For ScGa2InO6 (R3), the pressure is sought at which the mean nearest-neighbour distance comes to 1.953 Å within 0.002 Å. The runs use PBEsol in VASP 6.6.1. Calculations are available only at the following settings: 0, 3, 6 and 12 GPa.

The run at 0 GPa comes first and gives 1.970 Å.

The value so far is too high. Since pressure usually brings the atoms closer together, the next run uses 6 GPa, which gives 1.953 Å.

The target of 1.953 Å is thus met within the tolerance, and the search stops here.